Target: mean nearest-neighbour distance equal to 2.895 Å within 0.010 Å, among 12 crystals of space group P3m1 that contain selenium. Method PBE+D3(BJ), code GPAW, one candidate per run. Known beforehand for each candidate is its mean atomic mass:

| candidate | mean atomic mass (u) |
|---|---|
| Ga4Tl4Se7S | 105.1 |
| NbSnSe2S2 | 72.3 |
| PtSn2Te3SeS2 | 106.5 |
| BeCd2SeS2 | 62.8 |
| CrWSe2S2 | 76.3 |
| LiInSe2 | 69.9 |
| Hf3Ta2Te2Se8 | 119.0 |
| Ga4Au4Se5S3 | 97.4 |
| NbWTe2SeS | 107.2 |
| Ga6In2Te3Se5 | 89.1 |
| TaMoTe2Se2 | 115.0 |
| BiSbSe2 | 122.2 |

Among crystals of space group P3m1 that contain selenium, a higher mean atomic mass has mostly gone with a larger mean nearest-neighbour distance in earlier results, so the search uses that. I started with PtSn2Te3SeS2. Result: 2.717 Å. Too low, so next a crystal with a higher mean atomic mass: BiSbSe2 (122.2 u), which gives 2.889 Å. That is close enough to 2.895 Å to be within the tolerance, so this crystal is the one sought.